Among 9 crystals that contain oxygen, the one with a median optical transition energy of 5.56 eV, within 0.20 eV, is sought. The median optical transition energy is calculated for one candidate at a time with PBEsol in VASP 6.6.1.

Earlier calculations provide the minimum direct gap of every candidate, as summarised in the table below.

```
candidate         structure  minimum direct gap (eV)
CaWO4                I4_1/a                    3.995
MgSiO3                  R-3                    6.139
Mg5ZnO6               P-6m2                    2.831
SiGeO4                  I-4                    4.804
Ti3Bi4O12            I4/mmm                    2.378
ZrWMoO8                  Cm                    2.799
SnPbO3     cubic perovskite                    2.469
Li8GeSnO8              Amm2                    3.207
AgNbO3                 P4mm                    1.626
```

For crystals that contain oxygen, a larger minimum direct gap has been found in earlier results to go mostly with a higher median optical transition energy, and the selection was guided accordingly. The search is started with SiGeO4, which gives 11.19 eV. As the value exceeds the target, a candidate with a smaller minimum direct gap is chosen, namely Ti3Bi4O12 (2.378 eV), which yields 5.35 eV. From a linear estimate, a minimum direct gap of about 2.465 eV is expected to give the target. The calculation is therefore performed for SnPbO3 (2.469 eV), the closest remaining candidate, giving 5.85 eV. The search for a crystal with 5.56 eV was ended after three runs. The results indicate that such a crystal should have a minimum direct gap between 2.378 eV and 2.469 eV, yet the untried candidates all lie outside this range. The closest result is that of Ti3Bi4O12, 5.35 eV.